Locating the biaxial strain in the (11-20) plane at which Zn2TeS (P3m1) attains a target mean nearest-neighbour distance

The aim is to find the biaxial strain in the (11-20) plane that brings the mean nearest-neighbour distance of Zn2TeS (P3m1) to 2.415 Å with a tolerance of 0.002 Å. Calculations are carried out at the PET-OMat-S level in UPET. The settings considered here are limited to -2.25, -1.5, -0.75 and 0 %.

A first run is performed at 0 % and gives 2.447 Å. The present value is too high. Because stretching a crystal usually moves its atoms apart, the appropriate next setting is -1.5 %, and this yields 2.426 Å. A linear estimate from the two latest runs gives approximately -2.29 %. Running at the nearest available setting, -2.25 %, yields 2.416 Å. The result agrees with 2.415 Å to within the tolerance, so the search ends here, after three runs in total.